# Finding the right shear strain between [010] and [100] for a chosen mean nearest-neighbour distance in Ni3Sn4 (C2/m)

At which shear strain between [010] and [100] does the mean nearest-neighbour distance of Ni3Sn4 (C2/m) reach 2.600 Å, within 0.001 Å? Calculations with PET-OMat-S in UPET can answer this. Runs were possible at a fixed set of settings only. These were 0, +1.2, +2.4 and +3.6 %.

At 0 %, the calculation gives 2.603 Å. A value that is too high at an end of the range leaves just one direction to go. So the search moves to +2.4 %. This run gives 2.596 Å. Fitting a straight line to the last two runs gives about +1.0 %. So the next run is at +1.2 %. It gives 2.600 Å. That is within the tolerance, and the search ends.